Which of the crystals that contain sulfur has the band gap we want?

Among 13 crystals that contain sulfur, we want one whose band gap comes to 0.8 eV, within 0.1 eV. The calculations use G0W0@PBEsol in VASP, one candidate at a time. Before these calculations, the crystal structures had been relaxed with a different method, PBE+D3(BJ). Here is the mean atomic mass of each candidate, which is already known:

| candidate | mean atomic mass (u) |
|---|---|
| GaInS2 (P-6m2) | 62 |
| ZrSO (P-4m2) | 46 |
| CdS (rock salt) | 72 |
| ZrHf2TeSeS4 (Cm) | 87 |
| HfSO (P-4m2) | 76 |
| GaInS2 (R3m) | 62 |
| GeS2 (P4_2/nmc) | 46 |
| SiS2 (Ibam) | 31 |
| SnSeS (P-3m1) | 77 |
| HfS2 (I-42d) | 81 |
| Bi2S3 (R-3m) | 103 |
| TiSO (P-4m2) | 32 |
| WSeS (P-6m2) | 98 |

To choose well, we use what earlier results show for crystals that contain sulfur, namely that a higher mean atomic mass mostly comes with a smaller band gap.

For GeS2, the first one we try, the band gap is 2.3 eV.

The value is above the target. We move to a higher mean atomic mass and pick HfS2, with 81 u, which gives 3.1 eV.

Here the rule of thumb fails, since HfS2 gives a value further from the target. The mean atomic mass is not all that matters, so we keep searching. To bring the value down, we go to a crystal with a higher mean atomic mass: Bi2S3, at 103 u. This gives 0.9 eV.

This crystal matches the target of 0.8 eV, so we are done after three runs.